We want to find, among 13 tin-doped crystals that contain phosphorus, one with a substitution energy of 0.653 eV, give or take 0.060 eV. I calculate the substitution energy with PBEsol in VASP 6.6.1 for one candidate after the other.

The table below lists the change in volume per atom for each candidate, taken from earlier calculations.

| candidate | crystal structure | defect | change in volume (%) |
|---|---|---|---|
| AlB2AsP2 | Imm2 | Sn-doped, cell of 30 atoms | 1.310 |
| AlGaAsP | R3m | Sn-doped, cell of 28 atoms | 1.793 |
| AlGa2AsP2 | P3m1 | Sn-doped, cell of 24 atoms | 2.069 |
| In2SbP | R3m | Sn-doped, cell of 28 atoms | −0.211 |
| Ga3As2P | P3m1 | Sn-doped, cell of 24 atoms | 3.015 |
| Al2GaP3 | C222 | Sn-doped, cell of 24 atoms | 1.808 |
| Al2SbP | R3m | Sn-doped, cell of 28 atoms | −0.287 |
| Ga4In2AsP5 | Cm | Sn-doped, cell of 24 atoms | 0.753 |
| Ga5InAs3P3 | Pm | Sn-doped, cell of 24 atoms | 3.072 |
| In5BP2N4 | P3m1 | Sn-doped, cell of 36 atoms | 0.565 |
| Ga2In4As5P | P3m1 | Sn-doped, cell of 36 atoms | 1.246 |
| B3AsP2 | Imm2 | Sn-doped, cell of 30 atoms | 1.685 |
| AlInAsP | R3m | Sn-doped, cell of 28 atoms | 0.481 |

The choice was guided by earlier results for tin-doped crystals that contain phosphorus, where those with a larger change in volume per atom mostly had a higher substitution energy.

The first candidate was Sn-doped Ga3As2P, with a substitution energy of 1.688 eV. The result lies above the target. The next candidate was Sn-doped Ga2In4As5P, with a smaller change in volume per atom of 1.246 %, and it gave 1.298 eV. That is too high, so the next candidate has a smaller change in volume per atom: Sn-doped In2SbP, with −0.211 %. It gave 0.643 eV. That matches the target of 0.653 eV within the tolerance, so this is the crystal I was looking for. It took three runs to find it.